This section follows a search through 11 crystals of space group P6_3/mmc for a minimum direct gap of 2.1 eV, with a tolerance of 0.1 eV, where each candidate was calculated in turn with PBEsol in Elk. The crystal structures used here had been relaxed beforehand with r2SCAN. Known values of the mean atomic mass for all candidates are collected in the following table.

| candidate | mean atomic mass (u) |
|---|---|
| YN | 51.46 |
| LiNbO2 | 32.96 |
| LiO | 11.47 |
| KZnP | 45.15 |
| NaBeP | 20.99 |
| NaBeSb | 51.25 |
| Na3Sb | 47.68 |
| ScN | 29.48 |
| Si | 28.09 |
| NaBeAs | 35.64 |
| NaBeBi | 80.33 |

Earlier results for crystals of space group P6_3/mmc show that those with a higher mean atomic mass mostly have a smaller minimum direct gap, and this guided the choice of candidates.

The first candidate is Si, whose minimum direct gap comes out as 1.0 eV.

To raise the value, the search moves to a lower mean atomic mass and takes LiO (11.47 u), which gives 2.1 eV.

The search closes with LiO, whose value of 2.1 eV meets the target of 2.1 eV, after two runs.